Exercise: screening crystals of two elements for a target longitudinal speed of sound

There are 8 candidates, all of them crystals of two elements. We want one with a longitudinal speed of sound of 5.7 km/s, accurate to 0.1 km/s. The calculations use MACE-MPA-0, run in MACE 0.3.16. Earlier calculations give the mean nearest-neighbour distance of each candidate. The table below lists these values.

```
candidate     structure  mean nearest-neighbour distance (Å)
Si2C              I-4m2                                 1.99
V2O3               R-3c                                 2.01
Ta8Pd            I4/mmm                                 2.85
SiO2           P4_12_12                                 1.62
Ga2Au      antifluorite                                 2.69
ErAl2       cubic Laves                                 2.93
Co4Ir            I4/mmm                                 2.50
CaGe2              R-3m                                 2.74
```

Earlier results give us a guide for crystals of two elements. In them, the mean nearest-neighbour distance and the longitudinal speed of sound mostly move in opposite directions. So a larger mean nearest-neighbour distance points to a lower longitudinal speed of sound.

Step 1: calculate Ga2Au. The result is 3.0 km/s. The result falls short of the target. The next candidate should have a smaller mean nearest-neighbour distance. We take Si2C, whose mean nearest-neighbour distance is 1.99 Å, and obtain 9.1 km/s. From the last two points, a straight line predicts a mean nearest-neighbour distance of roughly 2.38 Å. The nearest remaining crystal is Co4Ir, with 2.50 Å. It yields 5.6 km/s. This is within the tolerance. So this crystal is the one we were looking for.